We want to know at which biaxial strain in the (001) plane the mean nearest-neighbour distance of SiSn7 (Cm) comes to 2.717 Å, allowing a deviation of 0.002 Å. Calculations with PET-MAD-S 1.6 in UPET give the answer. The runs can only be made at the following settings: -1.5, -0.75, 0, +0.75 and +1.5 %.

At 0 %, the first run gives a value of 2.734 Å.
To correct a value that is too high, we use the fact that stretching a crystal usually moves its atoms apart. This leads to -0.75 %, and the run gives 2.725 Å.
If we draw a straight line through the last two results, it meets the target at roughly -1.42 %. We use the closest setting, -1.5 %, and obtain 2.717 Å.
This meets the tolerance, and the search finishes.